We search for the biaxial strain in its plane that sets the work function of TaS2 (single layer) to 6.042 eV within 0.006 eV. Each run uses LDA in PySCF 2.15.1. Structural relaxation preceded these calculations and used PBEsol. Calculations are available only at -1.6, -0.8, 0, +0.8 and +1.6 %.

Our first run uses -1.6 % and returns 6.009 eV. The opening run, at an extreme setting, returns too low a value. This leaves settings on one side only. With -0.8 %, the result is 6.040 eV. This is within the tolerance, so no further run is needed.